The search covers 13 crystals of four elements. For each candidate, SIESTA calculates the mean nearest-neighbour distance with optB88-vdW. The target is 2.2578 Å, with a tolerance of 0.0300 Å. For all candidates, the mean atomic mass is known in advance. It is listed in the following table.

\begin{tabular}{lrr}
\hline
candidate & structure & mean atomic mass (u) \\
\hline
La2ScAlO6 & R-3 & 44.58 \\
TiTaN2O & Fmmm & 54.57 \\
HfWSiGe & P2\_1/m & 115.76 \\
Sr2HfPbO6 & Fm-3m & 65.69 \\
NiPt3Si3Ge & Pm & 100.10 \\
CaLi2ZrAs4 & P4mm & 55.61 \\
Sr2TiTaO6 & P4/mmm & 50.01 \\
LiYH2F2 & R3m & 22.64 \\
TiSiSn2O8 & C2/m & 36.78 \\
GeBiSbSe4 & Cm & 102.75 \\
CsYCdN2 & P222 & 72.45 \\
ZnCdSn2O4 & P4/mmm & 59.90 \\
BaSrZr2O6 & Fm-3m & 50.34 \\
\hline
\end{tabular}

Earlier results cover crystals of four elements. They show that a higher mean atomic mass mostly comes with a larger mean nearest-neighbour distance. The workflow uses this to pick candidates.

The search starts with NiPt3Si3Ge. The result is 2.4368 Å. The target is lower than this result. The next choice is CsYCdN2, whose mean atomic mass is lower, at 72.45 u. It gives 2.5164 Å. The rule of thumb fails for CsYCdN2, whose result moved away from the target. This shows that the mean atomic mass does not explain everything. The search proceeds. Since the value is too high, the next crystal needs a lower mean atomic mass. La2ScAlO6 has a mean atomic mass of 44.58 u. Its calculated value is 2.0473 Å. The last two results define a straight line in mean atomic mass. This line meets the target near 57.09 u. CaLi2ZrAs4 is nearest to that, at 55.61 u, and gives 2.7122 Å. A linear estimate from the last two results points to a mean atomic mass of about 48.07 u. The closest remaining candidate is Sr2TiTaO6, with 50.01 u. Its result is 2.1625 Å. A straight line through the last two results puts the target at a mean atomic mass of about 50.98 u. Among the remaining candidates, BaSrZr2O6 comes nearest, at 50.34 u. It gives 2.2728 Å. The target of 2.2578 Å is met by this crystal. The search stops after six runs.